## Screening indium-doped crystals for a target substitution energy

The question was which of 15 indium-doped crystals had a substitution energy of 0.32 eV, within 0.06 eV. The substitution energy was calculated for one candidate at a time with r2SCAN in the unnamed code. Earlier calculations had given the distance to the site's neighbours for each candidate, listed in the table below.

```
candidate   crystal structure                      defect  mean distance to neighbours (Å)
BaLa2PdO5              P4/mbm  In-doped, cell of 36 atoms                           2.0473
BeCdGe2As4                I-4  In-doped, cell of 40 atoms                           2.6123
Cd2Sn2Sb3P                 C2  In-doped, cell of 32 atoms                           2.7601
Pd5SnP                 P4/mmm  In-doped, cell of 28 atoms                           2.8515
Cu2SiS3                    Cc  In-doped, cell of 36 atoms                           2.4568
BeAg2SnS4                 I-4  In-doped, cell of 32 atoms                           2.4640
Si2Ge                      Cm  In-doped, cell of 24 atoms                           2.5463
GeS2                    I-42d  In-doped, cell of 48 atoms                           2.4622
Ti3AlC                  Pm-3m  In-doped, cell of 35 atoms                           3.0017
HfGe2Sn                   R3m  In-doped, cell of 28 atoms                           2.6793
PtTe2               CdI2 type  In-doped, cell of 27 atoms                           2.9017
ZnGa2SiAs4              I-42m  In-doped, cell of 40 atoms                           2.5984
GaP                      R-3m  In-doped, cell of 52 atoms                           2.5396
SiC                    P6_3mc  In-doped, cell of 32 atoms                           2.1194
AgAu3                  I4/mmm  In-doped, cell of 32 atoms                           2.9315
```

Earlier results for indium-doped crystals showed that those with a larger distance to the site's neighbours mostly had a lower substitution energy, and this guided the choice of candidates.

1. In-doped SiC was calculated first. Its substitution energy was 4.50 eV.
2. A candidate with a larger distance to the site's neighbours was needed because the result was too high. In-doped Ti3AlC, with 3.0017 Å, gave 0.06 eV.
3. Drawing a straight line through the previous two results pointed to a distance to the site's neighbours of about 2.9500 Å. Among those left, In-doped AgAu3 (2.9315 Å) was closest. Its result was −0.44 eV.
4. Contrary to the rule of thumb, In-doped AgAu3 gave a value further from the target. The distance to the site's neighbours alone did not decide the outcome. Since the value fell short of the target, the next candidate was In-doped Cd2Sn2Sb3P, with a smaller distance to the site's neighbours of 2.7601 Å. Its result was −0.05 eV.
5. Taking a linear estimate through the two latest results, the target corresponded to a distance to the site's neighbours of about 2.5975 Å. In-doped ZnGa2SiAs4 came nearest with 2.5984 Å and gave 0.30 eV.

This was the crystal sought, and the search ended after five runs.